To identify, among 16 crystals that contain oxygen, a crystal with an effective hole mass of 2.1 mₑ to within 0.1 mₑ, optB88-vdW calculations in CP2K 2026.2 are carried out for one candidate after another. The geometries used here are those obtained from an earlier relaxation with r2SCAN.

The band gap of every candidate is already known from previous calculations. The values are as follows.

```
candidate	band gap (eV)
Ba3SrTa2O9 (P6_3/mmc)	3.9
La2LuAlO6 (C2/m)	3.7
NaCNO (R3m)	4.4
CdSnO2 (P2_1/m)	0.6
GeC3O8 (C2)	4.5
CaCu2O2 (I4_1/amd)	1.5
Ta2O5 (C2/c)	3.2
HfSn3O8 (Cmmm)	2.0
HfSnO4 (P-42_1m)	2.8
Zr3HfO8 (Cmmm)	3.7
SrCu2O2 (I4_1/amd)	1.9
LaSn2BiO6 (R-3)	1.1
ZrTiSnPbO6 (Imm2)	1.6
SnSiO4 (P-42_1m)	2.3
ScGaSiGeO7 (P1)	4.0
GeSnO4 (P-42_1m)	1.2
```

For crystals that contain oxygen, previous results indicate that the effective hole mass tends to be larger when the band gap is larger. This tendency informs which candidate is tried.

For La2LuAlO6, the first crystal calculated, the effective hole mass is 1.4 mₑ.

The next candidate, GeC3O8, has a larger band gap, namely 4.5 eV, since the last result was too low. Its value is 2.1 mₑ.

At 2.1 mₑ, the result for GeC3O8 meets the target, and the search is complete after two runs.